On the pressure required for a given density of LuHfAlO5 (Amm2)

I searched for the pressure that gives LuHfAlO5 (Amm2) a density of 7.494 g/cm³, accepting a deviation of 0.010 g/cm³. All runs used MACE-MPA-0 with MACE. Runs are possible at 0, 2, 4 and 6 GPa and at no other settings.

At 0 GPa, the calculation gives 7.222 g/cm³. Because pressure raises the density, and the current value is too low, the appropriate next step is 2 GPa. The run there gives 7.317 g/cm³.

Linearly, the target would be reached at about 5.7 GPa. The nearest setting available is 6 GPa, and it yields 7.494 g/cm³. That is close enough to the target of 7.494 g/cm³, and the search concludes after three runs.